This section finds, by PBEsol calculations in Quantum ESPRESSO 7.5, the strain along the line at right angles to a shortest lattice vector under uniaxial stress at which the mean nearest-neighbour distance of TaMoSe4 (single layer) comes within 0.0002 Å of 2.5433 Å. Calculations are available only at -2, -1, 0, +1 and +2 %.

At 0 %, the calculation yields 2.5427 Å.

The result is too low. The next setting, +2 %, was taken on the side indicated by the fact that stretching a crystal usually moves its atoms apart. It gave 2.5452 Å.

Runs at 0 % and +2 % enclose the target. The intermediate setting +1 % gives 2.5432 Å.

The value of 2.5432 Å at +1 % lies within the tolerance, and the search ends after three runs.

The setting for exactly 2.5433 Å, interpolated from the runs, is about +1.05 %.